The task is to find the strain along [001] under uniaxial stress at which the band gap of ZrTi3O8 (P2) reaches 3.27 eV, within 0.01 eV. Calculations with SCAN in VASP answer it. All structures had first been relaxed with r2SCAN. Settings are fixed in advance. They are -1.6, -0.8, 0, +0.8 and +1.6 %, and runs are possible at these only.

At 0 %, the first calculation gives 3.20 eV.

Too low so far. To find the direction, the next run is at +1.6 %. The result is 3.12 eV.

A linear estimate from the last two runs points to about -1.40 %. The closest setting that can be used is -1.6 %. The result there is 3.27 eV.

The target is met. The search ends here, after three runs.